**Setting the strain normal to the plane of HgSiN2 (P3m1) by adjusting the biaxial strain in the (11-20) plane**

Question: at which biaxial strain in the (11-20) plane does the strain normal to the plane of HgSiN2 (P3m1) reach -1.3 %, within 0.2 %? Calculations with PBE in the unnamed code answer it. Settings are limited to -2.4, -1.2, +1.2 and +2.4 %.

The first run, at -2.4 %, gives 2.6 %. Because a crystal that is stretched in a plane usually gets thinner across it, a value that is too high points to +1.2 % as the next setting. It gives -1.0 %. The last step moved toward the target but fell short, so the next run is at +2.4 %, further on. It gives -1.9 %. Between the neighbouring settings +1.2 % and +2.4 % the result crosses the target -1.3 %, yet both miss the tolerance. +1.2 % is the closest, at -1.0 %, and a straight line between the two results meets the target at roughly +1.6 %.